For BaAg2As2 (I4/mmm), the share of Ba replaced by Sr is sought at which the density equals 7.182 g/cm³ within a tolerance of 0.020 g/cm³. The calculations are done with PET-OMAD-S in UPET. Runs are possible at 0, 50, 75 and 100 %, and at no intermediate or other setting.

At 0 %, the first calculation yields 7.371 g/cm³.

The first run, at the extreme setting, gave a value that was too high, which leaves only one direction open. The run at 75 % comes next and yields 7.079 g/cm³.

A linear estimate from the last two results places the target at about 49 %. The closest setting available, 50 %, gives 7.171 g/cm³.

At 50 %, the value of 7.171 g/cm³ meets the target of 7.182 g/cm³, and the search is complete after three runs.

The table below summarises every run described so far, arranged in the order of execution.

```
share replaced (%)  density (g/cm³)
0                             7.371
75                            7.079
50                            7.171
```